We want the biaxial strain in the (001) plane at which AlB5N6 (Cm) has a density of 3.481 g/cm³. A tolerance of 0.007 g/cm³ is allowed. The runs use LDA in VASP. Runs are possible only at 0, +0.8, +1.6 and +2.4 %.

The first run is at 0 %. It gives 3.530 g/cm³.

We try +0.8 % next, because the value is too high and stretching a crystal usually lowers its density. The run gives 3.484 g/cm³. That is close enough to 3.481 g/cm³. We stop here.